Searching crystals that contain germanium for a given elastic constant C33

This brief searches 13 crystals that contain germanium for one whose elastic constant C33 is 89.9 GPa, to within 7.0 GPa. Each candidate is calculated in turn with PET-OMAD-S, using UPET. Earlier calculations give the mean nearest-neighbour distance for every candidate, as shown in the table.

```
candidate     structure  mean nearest-neighbour distance (Å)
Si2GeSn           P-4m2                               2.4664
ZrPd12Si3Ge2        P-6                               2.5031
Ge2SeS           P4/mmm                               2.7268
YNbBe2SiGe        P-3m1                               2.3777
Ca2TiGeAs4          I-4                               2.5600
Sc2CuGeN4         P-6m2                               2.0053
CaMgGe2O6           R-3                               1.9401
Si7GeC8             R3m                               1.8912
Ge4SeS3            R-3m                               2.6871
Cs2GeSnI6          P4/m                               3.1472
BaSiGe              R3m                               2.8054
MgGeSbP             R3m                               2.5190
Ge2PbC            P-6m2                               2.1735
```

Among crystals that contain germanium, a larger mean nearest-neighbour distance mostly goes with a lower elastic constant C33, according to earlier results. The search uses this to choose the next candidate.

First in line is Ca2TiGeAs4, with a calculated value of 30.2 GPa. To bring the value up, the search moves to a smaller mean nearest-neighbour distance. With 2.3777 Å, YNbBe2SiGe is chosen, and it gives 227.6 GPa. Next comes ZrPd12Si3Ge2, whose mean nearest-neighbour distance of 2.5031 Å is closest to the linear estimate of 2.5049 Å. Its result is 156.7 GPa. The result lies above the target. The next candidate therefore has a larger mean nearest-neighbour distance: MgGeSbP, at 2.5190 Å, which gives 86.0 GPa. With this result, the search has found its crystal after four runs.